At which pressure does the lattice parameter a of TiNbO4 (I-4m2) reach 3.9398 Å, within 0.0020 Å? This question is answered by calculations with MACE-MPA-0 in MACE. Calculations can be carried out only at the following settings: 0, 2.5, 5 and 7.5 GPa.

We begin at 5 GPa and obtain 3.9487 Å. It is known that pressure usually shortens the lattice parameters. With the present value too high, the search therefore continues with 7.5 GPa, and the result is 3.9407 Å. This agrees with the target of 3.9398 Å within the tolerance, which concludes the search after two runs.